## Picking a crystal by its band gap from crystals that contain aluminium

Which of 13 crystals that contain aluminium has a band gap of 0.882 eV, within 0.100 eV? We calculate the band gap for one candidate at a time, with PBE in Quantum ESPRESSO. Earlier calculations give the formation energy of each candidate:

```
candidate	structure	formation energy (eV/atom)
Al3Sb2As	Imm2	-0.2611
Al5Sb4As	Imm2	-0.2235
TiAl3Ni2	P-3m1	-0.3127
YSc2AlN4	I-4m2	-1.4846
AlIn3	P-6m2	0.1089
AlInNiCu	I4/mmm	-0.1329
Sc2Al3InN6	Cm	-1.0322
NbAl3Pt2	Pmc2_1	-0.6486
ScAlCl6	R-3	-1.7642
Al3Ga3Bi2SbAs3	Cm	-0.1823
Al2GaB2N5	R3m	-0.7744
ScAlN2	Cm	-1.5194
Hf4Al2CN	P-3m1	-0.9017
```

In earlier results for crystals that contain aluminium, the band gap mostly falls as the formation energy rises, so a higher formation energy points to a smaller band gap. This guides our choice.

Candidate one is Al3Sb2As, and its band gap is 1.033 eV. Since the value is too high, the next candidate has a higher formation energy: Al3Ga3Bi2SbAs3 with −0.1823 eV/atom, giving 0.000 eV. Too low. We pick a crystal with a lower formation energy, Al5Sb4As (−0.2235 eV/atom), and get 0.902 eV. That is close enough to the target of 0.882 eV, so this crystal is the answer.